Target: a surface energy of 0.51 J/m², within 0.04 J/m². Candidates: 10 films with (001) faces that contain sulfur. Each is calculated in turn with PBE in Quantum ESPRESSO.

Earlier calculations give the mean nearest-neighbour distance of each candidate:

| candidate | crystal structure | film | mean nearest-neighbour distance (Å) |
|---|---|---|---|
| MnS2(001) | Pa-3 | 11.0 Å | 2.250 |
| SnS2(001) | Fd-3m | 5.3 Å | 2.498 |
| KMnS2(001) | C2/c | 4.9 Å | 2.516 |
| Co2SbAsS2(001) | P2_1 | 11.5 Å | 2.283 |
| WSBr(001) | F-43m | 10.1 Å | 2.485 |
| OsS2(001) | Pa-3 | 5.7 Å | 2.284 |
| MnS(001) | rock salt | 5.1 Å | 2.525 |
| ZrSO(001) | P2_13 | 11.5 Å | 2.192 |
| PbS(001) | rock salt | 12.0 Å | 2.757 |
| YS(001) | rock salt | 16.6 Å | 2.699 |

Earlier results for films with (001) faces that contain sulfur suggest that a larger mean nearest-neighbour distance usually comes with a lower surface energy. The search uses this.

The first candidate is MnS2(001), with a surface energy of 0.74 J/m². Too high. Next comes OsS2(001), with a larger mean nearest-neighbour distance of 2.284 Å. Result: 1.31 J/m². The result for OsS2(001) moved away from the target, against the rule of thumb. So the mean nearest-neighbour distance is not all that counts. The search continues. Since the value is too high, YS(001) is tried next for its larger mean nearest-neighbour distance of 2.699 Å. It gives 0.54 J/m². This is the crystal that was looked for, so the search ends.